## Screening crystals of four elements for a chosen elastic constant C11

Out of 11 crystals of four elements, which has an elastic constant C11 of 346.3 GPa, within 10.0 GPa? I computed candidates one after another with r2SCAN+D3(BJ) in the unnamed plane-wave code.

Previous calculations provide the volume per atom for each candidate, listed below.

| candidate | structure | volume per atom (Å³) |
|---|---|---|
| SrZrTeO2 | P4/mmm | 21.1 |
| YSc2GaN4 | I4/mmm | 11.7 |
| LuInCu2O4 | P-3m1 | 13.9 |
| Mg2TiSiO6 | R3 | 9.4 |
| SrCaSbI | P4/mmm | 35.4 |
| GeSnSe2S2 | P3m1 | 23.0 |
| YScGaN3 | P3m1 | 11.6 |
| ScGaAu2Se4 | P-3m1 | 24.3 |
| InSbTeSe2 | R3m | 27.9 |
| AlInAsP | P3m1 | 23.9 |
| ZnHgTeSe | R3m | 28.5 |

For crystals of four elements, previous calculations show volume per atom and elastic constant C11 mostly moving in opposite directions: a larger volume per atom, a lower elastic constant C11. The choice follows from that. Starting with ScGaAu2Se4: 74.8 GPa. Too low. A smaller volume per atom should help, so the next candidate is Mg2TiSiO6, with a volume per atom of 9.4 Å³. It gives 400.9 GPa. A linear estimate from the last two points gives a volume per atom of about 11.9 Å³. YSc2GaN4 (11.7 Å³) is nearest and gives 341.3 GPa. So this one matches 346.3 GPa, and the search ends here.